Screening crystals that contain hydrogen for a wanted minimum optical phonon frequency

Here there are 12 crystals that contain hydrogen, and the goal is the one whose minimum optical phonon frequency comes to 30.98 cm⁻¹, within 1.00 cm⁻¹. Each candidate is calculated separately with HSE06+D3(BJ), using the unnamed plane-wave code. The table below gives the mean atomic mass, which we already have for each candidate.

```
candidate               mean atomic mass (u)
H4C4NO (C2/c)                            8.2
H3SeC4 (P2_1/c)                         16.3
PH13C16O2 (P-1)                          8.4
PH2C8OF3 (P-1)                          13.5
SnAs2H22C16Br6F2 (P-1)                  20.4
CuH12C4N20F2 (P4nc)                     11.3
H5C5N3O (P-1)                            8.8
H3C8NOF2 (P2_1/c)                       11.1
H4C9N2O (C2/m)                           9.8
HgH4C3NF2 (P-1)                         26.6
HC2 (P2_1/c)                             8.3
H3C4O (P2_1/c)                           8.4
```

What guides the choice is a trend in earlier results for crystals that contain hydrogen: where the mean atomic mass is higher, the minimum optical phonon frequency is mostly lower.

The first calculation is for SnAs2H22C16Br6F2, and the result is 23.02 cm⁻¹. The value is too low. The next choice is therefore PH2C8OF3, which has a lower mean atomic mass of 13.5 u, and its result is 30.50 cm⁻¹. So this is the crystal we were looking for.